## Determination of the biaxial strain in the (001) plane that sets the band gap of Ga2AsP (P-4m2)

Question: at which biaxial strain in the (001) plane does the band gap of Ga2AsP (P-4m2) reach 2.35 eV, within 0.01 eV? Calculations with PBE0@PBE in GPAW 26.7.0 are used to answer it. The geometries had been relaxed with PBEsol before the present calculations. For this search, runs are limited to 0, +0.75, +1.5 and +2.25 %.

The first run, at 0 %, gives 2.49 eV. Because the starting setting lies at the edge of the range and its result is too high, the remaining settings all lie on one side. Of these, +0.75 % is run next and yields 2.47 eV. The value approached the target but did not reach it. The next setting, +2.25 %, lies further on and gives 2.22 eV. A straight line through the last two runs reaches the target at about +1.47 %. The nearest available setting is +1.5 %, which gives 2.35 eV. This meets the target of 2.35 eV within the tolerance, and the search is complete after four runs.